The question here is at which biaxial strain in the (110) plane the minimum direct gap of RbCl (CsCl type) reaches 6.448 eV, within 0.006 eV. We answer it with HSE06@PBE calculations in GPAW 26.7.0. The crystal structures had been relaxed beforehand with PBEsol. The available settings are limited to -1, -0.5, 0, +0.5 and +1 %.

The first calculation is done at 0 %. It comes out at 6.528 eV. That is too high, and a single run doesn't tell us which way to go, so a second run is made at -0.5 %. It gives 6.544 eV. The last step went the wrong way, so we try +1 %, on the other side. It gives 6.451 eV. This is close enough to the target, and no further runs are needed.